**Matching a desired Grüneisen parameter within a set of crystals of space group Pmmm**

Among 14 crystals of space group Pmmm, I looked for one with a Grüneisen parameter of 1.796 within 0.030, calculating the Grüneisen parameter with PET-OMAD-S in UPET 0.3.1 for one candidate at a time.

From earlier calculations, I compiled the shear modulus of all candidates, as listed below.

| candidate | shear modulus (GPa) |
|---|---|
| MgScB4 | 153 |
| HfNbB4 | 202 |
| TiTaCu2 | 52 |
| ScHfB4 | 200 |
| TiTaW2 | 48 |
| Si3GeO8 | 184 |
| HfTiB4 | 222 |
| TaNbW2 | 66 |
| TiSi3O8 | 167 |
| YScB4 | 157 |
| TaW2Mo | 96 |
| TiTaAl2 | 68 |
| HfAlB4 | 143 |
| YZrB4 | 179 |

For crystals of space group Pmmm, previous results indicate that the Grüneisen parameter is mostly smaller when the shear modulus is higher. This guided my selection.

I began with YScB4 and found a Grüneisen parameter of 1.258. The result lies below the target, which calls for a lower shear modulus. I took TiTaW2, at 48 GPa, and its calculation gave 1.776. The crystal thus meets the criterion, and the search was complete after two runs.